We want to know at what uniaxial strain along z the volume per atom of In2HgTe4 (I-4) comes to 35.21 Å³, give or take 0.05 Å³. To find out, we run PBEsol in the unnamed plane-wave code. Runs can only be done at the following settings: 0, +0.75, +1.5, +2.25 and +3 %.

Our starting point is 0 %, with a result of 34.41 Å³.

We know that stretching a crystal usually gives it more volume. With the current value too low, that points towards +1.5 %, and the run there gives 34.92 Å³.

The linear estimate from the last two runs is about +2.35 %. At +2.25 %, the nearest available setting, we get 35.18 Å³.

That is close enough to 35.21 Å³, and the search ends after three runs.